Finding the strain along [110] under uniaxial stress for a target transverse strain in AlNi (CsCl type)

At which strain along [110] under uniaxial stress does the transverse strain of AlNi (CsCl type) come to 0.6 %? The answer is found by calculations with PBE in VASP 6.6.1. A deviation of up to 0.1 % is accepted. The available settings are limited to -2, -1, +1 and +2 %.

The search starts at +1 %. The result is −0.3 %. The current value is too low. It is known that a crystal that is stretched in one direction usually shrinks across it. The search therefore moves to −1 %, which gives 0.3 %. The last two results define a straight line. This line meets the target at about −2.0 %. The next run uses the nearest setting, −2 %, and gives 0.6 %. The result is close enough to the target. The search finishes after three runs.